Determination of the biaxial strain in the (010) plane at which AlGaInN3 (Cm) attains a given strain normal to the plane

For AlGaInN3 (Cm), the strain normal to the plane depends on the biaxial strain in the (010) plane. The aim is to find the setting that gives -0.6 % within a tolerance of 0.2 %, and PBE calculations in VASP 6.6.1 are used for this. Calculations can be carried out at the following settings only: -2.4, -1.2, +1.2 and +2.4 %.

At +2.4 %, the calculation yields -1.4 %.

It is known that a crystal that is stretched in a plane usually gets thinner across it. With the current value too low, the setting is therefore moved to +1.2 %, and -0.7 % is obtained.

The target of -0.6 % is thus met within the tolerance, and the search is complete after two runs.